Searching crystals that contain manganese for a given formation energy

The aim is to find, among 14 crystals that contain manganese, a crystal whose formation energy is -0.580 eV/atom to within 0.080 eV/atom. Candidates were calculated one after another using PBEsol in Quantum ESPRESSO 7.5.

The mean nearest-neighbour distance of each candidate is known from earlier calculations and is listed in the table below.

```
candidate	mean nearest-neighbour distance (Å)
MnPbAsP (P3m1)	2.39
MnFeNi5Ru (Pmm2)	2.47
Ba2MnWO6 (Fm-3m)	2.15
MnS2 (Pnma)	2.25
Mn3Pt2Re3 (P-6m2)	2.55
VMn4Cr2W (R-3m)	2.41
MnFeCoNi5 (Pmm2)	2.45
Mn3Zn4Ni (Cmmm)	2.56
MnFe2Co3Ni2 (Pmmm)	2.43
MnB (I4_1/amd)	1.96
Na2NbMn3O8 (R-3m)	2.02
MnFeCo3Ni3 (P-4m2)	2.45
Mn3Zn4Mo (P4/mmm)	2.55
MnSbO3 (P6_3/mmc)	1.99
```

Within crystals that contain manganese, the mean nearest-neighbour distance and the formation energy have mostly risen together in earlier results, those with a larger mean nearest-neighbour distance having a higher formation energy. The next candidate is chosen accordingly. Starting with Na2NbMn3O8, the result is -1.895 eV/atom. To raise the result, a candidate with a larger mean nearest-neighbour distance is needed. MnPbAsP, at 2.39 Å, gives 0.155 eV/atom. The last two results define a straight line. It reaches the target at a mean nearest-neighbour distance of about 2.26 Å. Among those left, MnS2 is closest, at 2.25 Å, and gives -0.593 eV/atom. The search ends with MnS2, whose value of -0.593 eV/atom meets the target. In total, three runs were needed.